Task: which of 11 crystals that contain carbon has a shear modulus of 79 GPa, within 3 GPa? We calculate the shear modulus with MACE-MPA-0 in MACE, one candidate at a time.

The table below shows the formation energy for each candidate. These values come from earlier calculations.

| candidate | formation energy (eV/atom) |
|---|---|
| CrMoC2 (P4/mmm) | 0.1745 |
| Sc2Hf3BC4 (R3m) | -0.6410 |
| Mn6ZnAlC2 (P4/mmm) | -0.1711 |
| Fe3C2 (Pnma) | 0.1485 |
| TaVCN (Cm) | -0.5754 |
| Nb2SbC (P6_3/mmc) | -0.4633 |
| HfTa3NbC5 (Cm) | -0.2458 |
| InBiC3N6 (R3c) | 0.0317 |
| Hf2NbCN2 (I4mm) | -1.3427 |
| TiSiC2 (R3m) | -0.0661 |
| ZrHfC2 (P4/mmm) | -0.9466 |

Which candidate comes next? For crystals that contain carbon, earlier results help. A higher formation energy there mostly means a lower shear modulus.

1. First we calculate InBiC3N6. Its shear modulus is 16 GPa.
2. The result is too low. Next comes a crystal with a lower formation energy. We take Sc2Hf3BC4 (-0.6410 eV/atom) and get 111 GPa.
3. A straight line through the last two results puts the target at a formation energy of about -0.4144 eV/atom. Of the crystals left, Nb2SbC comes nearest, with -0.4633 eV/atom. It gives 78 GPa.

This matches the target of 79 GPa. The search ends here.